# Finding the thickness of a film with (010) faces that gives TiSi (Cmmm) the wanted surface energy

This page tracks a search: what thickness of a film with (010) faces brings the surface energy of TiSi (Cmmm) to 1.335 J/m², to within 0.007 J/m²? The calculations use PBEsol in GPAW 26.7.0. Only 4.1, 6.2, 8.3 and 10.3 Å are available as settings for the runs.

Starting at 8.3 Å, we obtain 1.389 J/m².

This is too high, and one run does not show which way to go, so we try 4.1 Å next. It gives 1.258 J/m².

The runs at 4.1 Å and 8.3 Å enclose the target, so we pick 6.2 Å between them and obtain 1.337 J/m².

This meets the target of 1.335 J/m² within the tolerance, which ends the search after three runs.